To find which of 10 crystals that contain hydrogen has a minimum direct gap of 3.5 eV within 0.2 eV, we run HSE06@PBE calculations in GPAW 26.7.0, one candidate at a time. Before these calculations, all structures were relaxed with PBEsol.

The candidates and their known mean atomic mass are as follows.

| candidate | mean atomic mass (u) |
|---|---|
| NaBH4 (F-43m) | 6.31 |
| Rb2MgZnH6 (Fm-3m) | 26.67 |
| BaHI (P4/nmm) | 88.41 |
| LiH2N (I-4) | 5.74 |
| CaH2CClO3 (C2/m) | 17.19 |
| Ba2OsH6 (Fm-3m) | 52.33 |
| GaHO2 (Pmn2_1) | 25.68 |
| NaHF2 (I4/mcm) | 15.50 |
| NaH (rock salt) | 12.00 |
| Li2PdH4 (I4/mmm) | 17.76 |

Earlier work on crystals that contain hydrogen suggests a helpful rule for them: where the mean atomic mass is higher, the minimum direct gap is mostly smaller. This guides the choice.

1. The search opens with NaHF2, and its minimum direct gap is 9.2 eV.
2. That is too high, so we turn to a crystal with a higher mean atomic mass: BaHI, whose mean atomic mass is 88.41 u. It gives 3.4 eV.

So this crystal is the one sought, found in two runs.